Finding the biaxial strain in the (001) plane that gives CdTe (zinc blende) a chosen band gap

I want to find the biaxial strain in the (001) plane at which CdTe (zinc blende) has a band gap of 0.536 eV, within 0.010 eV. For this I use LDA in GPAW 26.7.0. My calculations are limited to the following settings: 0, +1, +2 and +3 %.

At 0 % I obtain 0.646 eV. My first run used a setting at one end of the range, and the value came out too high. That leaves settings on one side only, so I try +2 % next, which gives 0.505 eV. One result at 0 % and one at +2 % enclose the target. The run at +1 %, between the two, gives 0.574 eV. The search stops here without success. The results for +1 % and +2 % enclose 0.536 eV, but both fall outside the tolerance. Of the two, +2 % comes closest with 0.505 eV. A linear estimate between them gives about +1.6 %.